Which of 12 crystals of four elements has an effective hole mass of 0.54 mₑ, within 0.04 mₑ? We calculate the effective hole mass one candidate at a time with r2SCAN+D3(BJ) in VASP. All structures had been relaxed with PBE+D3(BJ) before these calculations. Earlier calculations give the band gap of each candidate, listed below.

```
candidate	band gap (eV)
Mg3Ga2Cl2O5 (I4/mmm)	2.37
BiSbSe2S (R3m)	0.53
Ga4Tl4Se5S3 (P3m1)	0.35
GaIn3Te2Se2 (P3m1)	0.39
Ga4In4Se5S3 (P3m1)	1.02
Bi2Sb2Te3S3 (Cm)	0.60
Bi2Sb2Te5S (Pm)	0.44
ZnPbSeS (P3m1)	0.49
InBiTeSe2 (R3m)	0.64
Ga3InSeS3 (P3m1)	1.56
Na4SrTe2F2 (P4/mmm)	0.92
BiSb3Te4Se2 (Pm)	0.31
```

For crystals of four elements, earlier results suggest that the effective hole mass is mostly larger where the band gap is larger, and the search follows this trend.

1. The first candidate is Na4SrTe2F2, with an effective hole mass of 1.01 mₑ.
2. The value is above the target. The next candidate should have a smaller band gap. BiSb3Te4Se2 has 0.31 eV, and it gives 0.06 mₑ.
3. The result is below the target. Next is InBiTeSe2, with a larger band gap of 0.64 eV, giving 0.47 mₑ.

We stop the search after three runs. Our results indicate a band gap in the range from 0.64 eV to 0.92 eV for the wanted crystal, aiming at 0.54 mₑ. None of the candidates not yet tried falls within this window. InBiTeSe2's result, 0.47 mₑ, came closest.